The aim is to find, among 11 films with (010) faces, one with a surface energy of 1.5 J/m² ± 0.1 J/m². Candidates are calculated one by one with SevenNet-l3i5+D3(BJ) in SevenNet 0.13.0.

For each candidate, the mean nearest-neighbour distance from earlier calculations is shown in the table.

| candidate | crystal structure | film | mean nearest-neighbour distance (Å) |
|---|---|---|---|
| ZnCd3Te4(010) | Cm | 6.8 Å | 2.72 |
| Zn2SeS(010) | Pmc2_1 | 6.7 Å | 2.35 |
| Os2P2NCl(010) | Pc | 11.2 Å | 2.08 |
| MgZnO2(010) | Cmmm | 3.9 Å | 1.95 |
| Ti2GeSnO8(010) | Immm | 9.8 Å | 1.92 |
| AlGa3As2P2(010) | Cm | 5.9 Å | 2.37 |
| SiO2(010) | Pna2_1 | 10.6 Å | 1.60 |
| MgZn2O3(010) | Imm2 | 19.6 Å | 1.96 |
| ScAl3N4(010) | Cm | 8.1 Å | 1.87 |
| Zn2CdO3(010) | Imm2 | 5.0 Å | 1.95 |
| YTaPb2O6(010) | Amm2 | 9.3 Å | 2.07 |

The choice is guided by earlier results for films with (010) faces. In these, the surface energy is mostly lower where the mean nearest-neighbour distance is larger.

The first candidate is ZnCd3Te4(010). Its surface energy comes out at 0.3 J/m². To bring the value up, a crystal with a smaller mean nearest-neighbour distance is chosen. This is Zn2SeS(010) (2.35 Å), which gives 0.5 J/m². The result falls short of the target. We move to MgZn2O3(010), with a smaller mean nearest-neighbour distance of 1.96 Å, and get 1.2 J/m². Drawing a straight line through the last two results gives a mean nearest-neighbour distance near 1.79 Å. Next is ScAl3N4(010), with 1.87 Å. It gives 2.1 J/m². The linear estimate for the mean nearest-neighbour distance is about 1.93 Å. Ti2GeSnO8(010) comes closest among the remaining candidates, at 1.92 Å. Result: 1.3 J/m². The search stopped after five runs. According to the results and the search rule, the wanted mean nearest-neighbour distance lies between 1.87 Å and 1.92 Å. No untried candidate has a mean nearest-neighbour distance in this range. The closest result was 1.3 J/m², for Ti2GeSnO8(010).